## A crystal with a chosen Young's modulus among crystals that contain zinc

We look for a crystal among 10 crystals that contain zinc with a Young's modulus of 73 GPa. A result within 7 GPa counts. Each candidate is calculated on its own with PET-OMat-S in UPET. The table below lists the formation energy of each candidate. These values come from earlier calculations.

| candidate | formation energy (eV/atom) |
|---|---|
| ZnCd3Te2Se2 (P3m1) | -0.534 |
| ZnBeGe2N4 (I-4) | -0.431 |
| MgZnCd2Te3Se (Pm) | -0.614 |
| Mg2Zn5Te6S (R3m) | -0.592 |
| Zn4CdS5 (R3m) | -0.766 |
| MgMnZnN3 (Cc) | -0.353 |
| ZnCdHgSe3 (C222_1) | -0.493 |
| ZnRu2Sn (P4/mmm) | 0.034 |
| ZnBeCd2Se4 (Pmm2) | -0.644 |
| MnZnW (Ama2) | 0.164 |

Among crystals that contain zinc, a higher formation energy mostly goes with a higher Young's modulus. This is known from earlier results. It guided my choice.

Our first candidate is ZnBeGe2N4, with a calculated Young's modulus of 281 GPa. The result is above the target. The next candidate should have a lower formation energy. We choose Zn4CdS5, at -0.766 eV/atom. It gives 76 GPa. This result is within the tolerance, so the search is over. This is the crystal we wanted.